Target: a density of 2.97 g/cm³ (tolerance 0.05 g/cm³) for Si2GeO6 (C222), adjusted through the pressure. Method: PET-OMAD-S, UPET. Calculations are available only at 0, 5, 10 and 20 GPa.

A first run was made at 0 GPa. It gives 2.83 g/cm³. Because pressure raises the density and the present value is too low, setting 5 GPa was taken next. It gave 2.95 g/cm³. The deviation from the target of 2.97 g/cm³ is within the tolerance, and the search ends after two runs.